# Adjustment of biaxial strain in the (001) plane to set the volume per atom of GaTlBi2 (P4/mmm)

At which biaxial strain in the (001) plane does the volume per atom of GaTlBi2 (P4/mmm) come to 28.12 Å³, within 0.03 Å³? Runs with PBEsol in VASP were made to find out. Only the settings -1, 0, +1 and +2 % were available for the runs.

The search began at 0 %, which gave 27.78 Å³. With the value so far too low, the search moved to the side indicated by the physics, because stretching a crystal usually gives it more volume. The run at +2 % gave 28.13 Å³. That met the target of 28.12 Å³ within the tolerance, so the search stopped. Interpolating between the runs gave about +1.94 % for exactly 28.12 Å³.